Among 13 crystals of space group P4/mmm, we look for a bulk modulus of 186.3 GPa within 8.0 GPa, computing each candidate with PET-OMat-S+D3(BJ) in UPET 0.3.1.

Earlier calculations give the mean nearest-neighbour distance for every candidate, as the following table shows.

```
candidate  mean nearest-neighbour distance (Å)
Sc2AlGaN4                                2.131
CsPbBr2Cl                                3.137
ScAl2InN4                                2.140
K4SeS                                    3.216
Mg3ZnO4                                  2.106
Sc5InN6                                  2.226
CsPbBrCl2                                3.093
RbKIBr                                   3.469
BaZr2PbO6                                2.260
LiMg6InO8                                2.073
YAlN2                                    2.274
KAgBr2                                   3.050
BaCaZr2O6                                2.237
```

Among crystals of space group P4/mmm, a larger mean nearest-neighbour distance has mostly gone together with a lower bulk modulus in earlier results, and the search makes use of this. We begin with Sc5InN6 and find 197.3 GPa. To lower the result, we pick YAlN2, whose mean nearest-neighbour distance is larger at 2.274 Å. The calculation gives 180.9 GPa. The value meets the target of 186.3 GPa within the tolerance, so this crystal is the one we want.